**Finding a target band gap among crystals of three elements**

Among 11 crystals of three elements, I searched for the one whose band gap is 1.14 eV, with a tolerance of 0.10 eV. I calculated the band gap for each candidate in turn using r2SCAN+D3(BJ) in VASP 6.6.1. For the geometry of each crystal I used structures relaxed earlier with PBE.

Before calculating anything, I listed the known mean atomic mass of every candidate.

| candidate | structure | mean atomic mass (u) |
|---|---|---|
| Al4GaSb5 | I-4 | 78.6 |
| In2TeC | R3m | 92.3 |
| Mg3In3Si2 | Pm | 59.2 |
| GaInSb2 | P-4m2 | 107.0 |
| AlGa4Sb5 | R3m | 91.5 |
| Rb5NaSe3 | P-62m | 76.4 |
| GeSnO4 | P2 | 42.6 |
| MgZn4S5 | R3m | 44.6 |
| Al2B3Sb5 | I-4m2 | 69.5 |
| Ba4BiSb | I4mm | 146.7 |
| SrAg2Si2 | I4/mmm | 71.9 |

I chose the next candidate based on earlier results for crystals of three elements, where a higher mean atomic mass usually comes with a smaller band gap.

I started with Mg3In3Si2, which gave 0.00 eV. This was too low, so I chose a crystal with a lower mean atomic mass next: GeSnO4, whose mean atomic mass is 42.6 u. It gave 2.74 eV. From a linear estimate based on the last two results, the target should lie near a mean atomic mass of 52.3 u. The closest remaining candidate was MgZn4S5, at 44.6 u, which gave 2.69 eV. In the end, the search gave no crystal in the range I needed. My results and the search rule placed the wanted mean atomic mass between 44.6 u and 59.2 u, and none of the candidates still open to me has a value there. The nearest result I obtained belongs to Mg3In3Si2, with 0.00 eV.